### A wanted Debye temperature among crystals of space group R3m

Which of these 14 crystals of space group R3m has a Debye temperature of 244.51 K, within 20.00 K? I calculate the Debye temperature one candidate at a time, with SevenNet-0 in SevenNet. Each candidate's volume per atom, taken from earlier calculations, is shown below.

| candidate | volume per atom (Å³) |
|---|---|
| Cd3PbSe4 | 32.08 |
| ZnSiN2 | 10.82 |
| BaScNbSnO6 | 14.51 |
| Ga5Sb2As2P | 25.42 |
| ZrSn3TeS7 | 25.21 |
| ZrHfSeC | 16.39 |
| GeSn2N4 | 12.61 |
| AlInCdO4 | 12.74 |
| Mg2ZnCd2Te5 | 34.19 |
| Sc2AlGa2N5 | 10.09 |
| YZnGaO4 | 12.77 |
| ZnBe2Cd2Te5 | 29.07 |
| Si4GeSn2 | 24.41 |
| HfTa2Nb2C5 | 11.57 |

Previous results for crystals of space group R3m link volume per atom and Debye temperature. Those with a larger volume per atom mostly have a lower Debye temperature, and I choose on that basis. I start with Ga5Sb2As2P. Its Debye temperature comes out at 217.56 K. Below target. The next choice is ZrSn3TeS7, with a smaller volume per atom of 25.21 Å³, giving 200.83 K. The rule of thumb fails for ZrSn3TeS7: its result moved away from the target. The volume per atom alone is not enough. I continue. Since the result falls short, the next pick has a smaller volume per atom: Si4GeSn2 at 24.41 Å³, yielding 234.38 K. This crystal meets the target. Done after three runs.